Calculations with LDA in CP2K 2026.2 are used to find the biaxial strain in the (100) plane that brings the minimum direct gap of ScAlGa2O6 (P1) to 3.094 eV, within 0.006 eV. Relaxation of the crystal structures had been done with PBEsol before the present calculations. Calculations can be done at 0, +0.5, +1 and +1.5 % and at no other setting.

The first run, at +1.5 %, gives 3.017 eV. A value that is too low at the outermost setting leaves a single direction open. The search therefore continues with +1 % and obtains 3.056 eV.

The last two runs, joined by a straight line, point to about +0.51 %. At +0.5 %, the nearest setting available, the result is 3.094 eV. With this value the target of 3.094 eV is met, and no further run is needed.